Finding the strain along [100] under uniaxial stress at which HfVN2 (P4/mmm) reaches a target volume per atom

Goal: find the strain along [100] under uniaxial stress that gives HfVN2 (P4/mmm) a volume per atom of 10.499 Å³, to within 0.009 Å³. Method: PBE in VASP 6.6.1. The setting is limited to a fixed set. It can take -3.6, -2.4, -1.2 and 0 %, and nothing in between.

The first run is at 0 %. It gives 10.562 Å³. The current result is too high. We know that stretching a crystal usually gives it more volume. So we move to -2.4 %. The result there is 10.437 Å³.

The linear estimate from the last two runs is about -1.2 %. We take -1.2 %, the closest available setting. The result is 10.498 Å³. Result: -1.2 %, with 10.498 Å³. That meets the target. Runs used: three runs.